### The biaxial strain in the (110) plane at which AlPt3 (Cu3Au type) reaches a target volume per atom

Calculations with LDA in SIESTA 5.4.2 locate the biaxial strain in the (110) plane at which the volume per atom of AlPt3 (Cu3Au type) comes to 14.41 Å³, accepting a deviation of 0.03 Å³. We compute this quantity only at -1.6, -0.8, 0, +0.8 and +1.6 %.

A first calculation at -1.6 % gives 14.06 Å³. So far the value is too low. The known trend that stretching a crystal usually gives it more volume points toward -0.8 %, and the run there produces 14.17 Å³. A straight line through the last two runs reaches the target at about +0.95 %. The nearest available setting, +0.8 %, gives 14.43 Å³. This result lies within the tolerance, and the search ends.